# A screen of crystals of space group P3_221 for a chosen band gap

Among 10 crystals of space group P3_221, the workflow searches for one with a band gap of 7.551 eV within 0.200 eV. The band gap is obtained from HSE06@PBE calculations in GPAW, one candidate at a time. The crystal structures used here were relaxed beforehand with PBEsol.

The candidates are listed below together with their mean atomic mass, which does not need to be calculated.

| candidate | mean atomic mass (u) |
|---|---|
| CO2 | 14.67 |
| SiO2 | 20.03 |
| AlPO4 | 20.33 |
| HgTe | 164.09 |
| AlAsO4 | 27.65 |
| AlBiO4 | 49.99 |
| SiS2 | 30.74 |
| HfO2 | 70.16 |
| AlNO4 | 17.50 |
| AlSbO4 | 35.46 |

In earlier results for crystals of space group P3_221, the band gap mostly falls as the mean atomic mass rises, so that a higher mean atomic mass goes with a smaller band gap. The candidates are chosen accordingly.

For the first candidate, HfO2, the calculation gives 6.033 eV. The result is below the target. The search therefore moves to a crystal with a lower mean atomic mass, AlBiO4 (49.99 u), which gives 2.815 eV. Contrary to the rule of thumb, AlBiO4 lies further from the target than the previous candidate. This shows that the mean atomic mass is not the only factor, and the search goes on. Because the value is too low, the search turns to CO2, which has a lower mean atomic mass (14.67 u). The calculation gives 8.557 eV. By a straight line through the two latest results, the target lies near a mean atomic mass of 20.86 u. So next is AlPO4, at 20.33 u: 7.614 eV. With this result inside the tolerance, the crystal is identified, and the workflow stops after four runs.